At what thickness of a film with (100) faces does the electron affinity of SiO2 (rutile) reach 3.525 eV, within 0.010 eV? Calculations with r2SCAN in VASP answer this. Runs are possible only at 6.3, 8.4, 10.5 and 12.6 Å.

A first calculation at 10.5 Å gives 3.469 eV. The value is too low. One run cannot tell the direction. We try 8.4 Å next and get 3.527 eV. Close enough to the target of 3.525 eV. The search ends after two runs.